We want the share of Sr replaced by Ca at which SrS (rock salt) has a band gap of 2.298 eV, to within 0.006 eV, and we find it with PBE calculations in CP2K 2026.2. These calculations start from structures that had already been relaxed with another method, PBEsol. The choice is limited to the settings that can actually be calculated, namely 0, 25, 50, 75 and 100 %.

At 75 %, the first calculation comes out at 2.264 eV. The value is below the target, and it is not yet clear which way the setting should change. At 100 % the result is 2.251 eV. The linear estimate from the last two runs is about 10 %. The nearest setting to that is 0 %, and the run there gives 2.376 eV. The target sits between what 0 % and 75 % gave, so the next run goes in between, at 50 %, and yields 2.296 eV. That is close enough, and the search ends. Between the runs, an interpolation puts the exact value of 2.298 eV at about 48.7 %.